Which of 14 crystals that contain carbon has a longitudinal speed of sound of 8.346 km/s, to within 0.200 km/s? Candidates are calculated one after another with PBEsol in the unnamed code.

The mean atomic mass of each candidate is already known and is listed below.

| candidate | structure | mean atomic mass (u) |
|---|---|---|
| TaNbCN | P-6m2 | 75 |
| Si4PbC5 | I-4m2 | 38 |
| W2C | P-31m | 127 |
| Ti2VC3 | P-3m1 | 30 |
| ZrCoBC | P4/nmm | 43 |
| Hf2NbCN2 | P3m1 | 82 |
| Ta3NbC2 | P3m1 | 110 |
| HfNbCN | P3m1 | 74 |
| Zr3CN2 | Immm | 52 |
| TiAlMoC | P6_3mc | 46 |
| TaVC2 | P4/mmm | 64 |
| HfTiWC3 | P3m1 | 74 |
| Ta2GaC | R3m | 111 |
| Ti3C2N | I4/mmm | 30 |

Among crystals that contain carbon, earlier results indicate that a higher mean atomic mass mostly goes with a lower longitudinal speed of sound. The choice of candidates follows this trend.

1. TaVC2 is taken as the starting candidate, and its longitudinal speed of sound is found to be 7.713 km/s.
2. This lies below the target. With its lower mean atomic mass of 52 u, Zr3CN2 is calculated next and gives 8.238 km/s.

The deviation from the target is within the tolerance, which identifies this crystal as the one sought.